Target: a maximum atomic spin moment of 1.23 μB for YCo2 (cubic Laves), within 0.01 μB, to be reached by adjusting the share of Y replaced by Sr. Runs use PBEsol in Quantum ESPRESSO. Runs are possible only at 0, 6.25, 12.5 and 25 %.

Run one is at 25 % and gives 1.27 μB. Result too high at the extreme setting used first. Only one side is left to try, starting with 6.25 %: 1.20 μB.

By a straight line through the last two points, the target lies at about 14.3 %. The run at 12.5 %, the closest setting available, gives 1.23 μB. Target reached within the tolerance after three runs, so no further runs are needed.